Using AM05 in VASP 6.6.1, we look for the share of Nb replaced by W that brings the volume per atom of Nb (bcc) to 17.4 Å³, allowing a tolerance of 0.1 Å³. No settings other than 0, 25, 50, 75 and 100 % were considered in the runs.

We begin at 75 %, where the calculation yields 16.0 Å³. As the result is too low and the direction of change is not yet known, a second calculation at 50 % follows, giving 16.4 Å³.

The change was in the right direction but too small, so we go on to 0 % and obtain 17.4 Å³. With the result now inside the tolerance, the search ends. It required three runs in all.